Among 15 crystals of three elements, we looked for a density of 7.5 g/cm³, within 0.4 g/cm³. The density was computed with SevenNet-0 in SevenNet 0.13.0 for one candidate at a time. The table gives the mean atomic mass, known beforehand for all candidates.

| candidate | mean atomic mass (u) |
|---|---|
| CaAlF5 (C2/c) | 23 |
| Sb2SeO2 (I4/mmm) | 71 |
| PdIrGe (P4/nmm) | 124 |
| In2Os2O7 (Fd-3m) | 66 |
| Ga3InN4 (Pm-3m) | 48 |
| TaVSi4 (C2/m) | 57 |
| CoNiCu2 (I-4m2) | 61 |
| MgGa2O4 (R3m) | 33 |
| CoNi3Si8 (Pm-3m) | 38 |
| Cs2IBr (P4/mmm) | 118 |
| CeNi2Si2 (I4/mmm) | 63 |
| BaLiBi (P-6m2) | 118 |
| TaCo2Ir (P4/mmm) | 123 |
| ZrSi3Ge4 (P3m1) | 58 |
| Cd3SnO (Pm-3m) | 94 |

We guided the choice by a trend seen in earlier results for crystals of three elements. Those with a higher mean atomic mass mostly show a higher density. We began with TaVSi4, which gives 6.9 g/cm³. The result falls short of the target. CeNi2Si2, with its higher mean atomic mass of 63 u, gives 6.7 g/cm³. With CeNi2Si2, the value moved away from the target. The mean atomic mass is therefore not all that matters, and we continued the search. To raise the result, we chose Sb2SeO2, whose mean atomic mass is higher (71 u). This gives 6.8 g/cm³. To raise the result, we chose Cd3SnO, whose mean atomic mass is higher (94 u). This gives 7.4 g/cm³. The result lies within the tolerance. This crystal is the one sought for a target of 7.5 g/cm³, found after four runs.